The question was which biaxial strain in the (001) plane gave Sn3Se2S4 (Cm) a band gap of 1.537 eV, within 0.004 eV. It was answered with calculations using HSE06@PBE in GPAW. Structural relaxation had been done earlier with PBE+D3(BJ), and those structures were used as input. Runs were possible only at the following settings: -2.25, -1.5, -0.75 and 0 %.

Starting at 0 %, the calculated value was 1.548 eV.

A value that was too high came from the first run, which had used the setting at the end of the range. The search therefore continued with −1.5 % on the only side left, and this run gave 1.496 eV.

The target lay between the results at −1.5 % and 0 %, so the next run was made at −0.75 %, between the two. It gave 1.539 eV.

This met the tolerance, and no further runs were needed. In total, three runs were made.